The question is at which pressure the density of GeSb2Se4 (I-4m2) reaches 5.773 g/cm³, within 0.010 g/cm³. We answer it with r2SCAN calculations in the unnamed code. Only the settings 0, 0.5, 1 and 1.5 GPa can be used here, so any value in between has to be judged from these runs.

Run 1 is at 0.5 GPa and yields 5.792 g/cm³. At this point the result is too high. It is known that pressure raises the density. Following that, the next run uses 0 GPa, and the value there is 5.741 g/cm³. Neither 0 GPa nor 0.5 GPa gives a result within the tolerance, although the target of 5.773 g/cm³ falls between them and no setting lies in between. The nearer one is 0.5 GPa, with 5.792 g/cm³. Linear interpolation suggests the target would be reached at about 0.31 GPa.